For LiNbO3 (R3c), the mean nearest-neighbour distance depends on the shear strain between [1-100] and [0001]. Runs with PBE in Quantum ESPRESSO 7.5 are used to find where it equals 1.9095 Å, within 0.0010 Å. The available runs are limited to 0, +2.25, +4.5 and +6.75 %.

We begin at 0 %. The result is 1.9252 Å. The opening run sat at one end of the range of settings. Its value is too high. This leaves only the settings on one side. The search continues with +4.5 %, which yields 1.9094 Å. The result falls within the tolerance around the target. The search is complete after two runs.